A crystal of required minimum optical phonon frequency, sought among crystals of two elements

The 10 crystals of two elements considered here are calculated one at a time with PET-OMAD-S in UPET, until one gives a minimum optical phonon frequency of 116.53 cm⁻¹ within 10.00 cm⁻¹. Earlier calculations give the volume per atom of every candidate, as set out in the following table.

```
candidate  structure  volume per atom (Å³)
Au2Sn         I4/mmm                19.307
Al3Cu         I4/mmm                14.757
Ta8W          I4/mmm                17.423
BaSn            Cmcm                38.184
VSi2          I4/mmm                12.514
LuC2          I4/mmm                12.203
Al6Se7        P2_1/m                20.516
Li9Ge4      P6_3/mmc                15.224
NbMo5           Cmmm                15.653
Al2In         I4/mmm                19.370
```

Within crystals of two elements, earlier work shows that a lower minimum optical phonon frequency is mostly found together with a larger volume per atom, and candidates are chosen accordingly. Starting with Al6Se7, one obtains 37.80 cm⁻¹. The value lies below the target, so Al3Cu, whose volume per atom of 14.757 Å³ is smaller, is calculated next, giving 97.53 cm⁻¹. From the last two results, a linear estimate suggests a volume per atom of about 12.925 Å³. The remaining candidate nearest to this is VSi2 (12.514 Å³), giving 302.20 cm⁻¹. The volume per atom of the wanted crystal should lie between 12.514 Å³ and 14.757 Å³, on the evidence of the results so far and the rule behind the search. No untried candidate is to be found there, so the search stopped after three runs. The nearest result was 97.53 cm⁻¹, for Al3Cu.